Which biaxial strain in the (0001) plane gives Zn3SeS2 (P3m1) a density of 4.78 g/cm³, within 0.02 g/cm³? We find out by calculation with PBEsol in GPAW. Only the settings -4.5, -3, -1.5 and 0 % are open to us.

At -4.5 %, the first run yields 4.94 g/cm³. At this point the value is too high. A known fact helps here: stretching a crystal usually lowers its density. It points the search toward -1.5 %. The value for -1.5 % is 4.74 g/cm³.

The results at -4.5 % and -1.5 % bracket the target. We try -3 %, which lies between them. The result is 4.84 g/cm³. -3 % and -1.5 % are neighbouring settings. The target of 4.78 g/cm³ lies between their results. Neither result is within the tolerance. The closest run is -1.5 %, at 4.74 g/cm³. A straight line between the two results reaches the target at about -2.1 %.